**The biaxial strain in the (001) plane that gives WMoSi4 (C2/m) a chosen volume per atom**

This entry records a search for the biaxial strain in the (001) plane at which WMoSi4 (C2/m) attains a volume per atom of 13.932 Å³ to within 0.020 Å³, using PBE in CP2K 2026.2. For this question the available runs cover 0, +0.75, +1.5 and +2.25 % only.

The opening run is made at 0 % and comes out at 13.617 Å³. Given that stretching a crystal usually gives it more volume, a result that is too low calls for a move toward +1.5 %. The run there gives 13.938 Å³. This meets the target of 13.932 Å³ within the tolerance, and the search is complete. By interpolation, a setting of about +1.472 % would give exactly 13.932 Å³.